## TaS2 (P6_3/mmc): matching a target volume per atom by varying the pressure

The task was to set the pressure so that TaS2 (P6_3/mmc) had a volume per atom of 19.14 Å³, within 0.10 Å³. Calculations with PBE+rVV10L in VASP 6.6.1 answered it. The available settings were 0, 1.5, 3 and 6 GPa. No others could be used.

The search began at 0 GPa, which gave 19.90 Å³.

So far the result was too high. It is known that pressure lowers the volume per atom. That pointed to 1.5 GPa as the next setting. The run gave 19.15 Å³.

The target was 19.14 Å³, and this result fell within the tolerance. The search ended.